Target for MgGeN2 (R3m): maximum zone-centre phonon frequency without LO shift of 775.8 cm⁻¹, tolerance 1.0 cm⁻¹. The setting varied is biaxial strain in the (0001) plane. Calculations use MACE-MPA-0 in MACE. We can compute at -0.75, 0, +0.75 and +1.5 %, and at no setting in between.

First run at -0.75 % gives 789.3 cm⁻¹.

Starting at an end of the range gave a value that was too high. That leaves settings on one side only. The next run uses +0.75 % and gives 776.4 cm⁻¹. Close enough to the target of 775.8 cm⁻¹. Search finished.